## Search among crystals with the spinel structure for a target maximum zone-centre phonon frequency without LO shift

The aim was to find, among 13 crystals with the spinel structure, one whose maximum zone-centre phonon frequency without LO shift is 584.52 cm⁻¹ to within 20.00 cm⁻¹. I used MACE-MPA-0 in MACE and calculated one candidate at a time.

I start from the bulk moduli obtained in earlier calculations, which the table below gives for each candidate.

```
candidate  bulk modulus (GPa)
Mg2SnO4                147.85
In2CdO4                125.38
CuRh2Te4                78.83
V2ZnSe4                 66.73
FeNi2Te4                54.74
PdRh2O4                165.47
Ti2CoO4                162.45
CaY2Se4                 43.07
CaFe2Se4                53.92
Lu2ZnS4                 69.03
ZnFe2Se4                59.46
Mg2SiO4                161.13
CaNi2Se4                60.63
```

Among crystals with the spinel structure, earlier results show that those with a higher bulk modulus mostly have a higher maximum zone-centre phonon frequency without LO shift. I used this to guide the choice.

1. I started with FeNi2Te4, which gives 246.23 cm⁻¹.
2. That is too low, so I turned next to a crystal with a higher bulk modulus: Mg2SnO4, whose bulk modulus is 147.85 GPa. It gives 673.09 cm⁻¹.
3. The linear estimate from the last two results is a bulk modulus of about 128.53 GPa. Among the remaining crystals, In2CdO4 with 125.38 GPa is nearest, and its result is 571.17 cm⁻¹.

So this is the crystal that the search was meant to find, reached after three runs.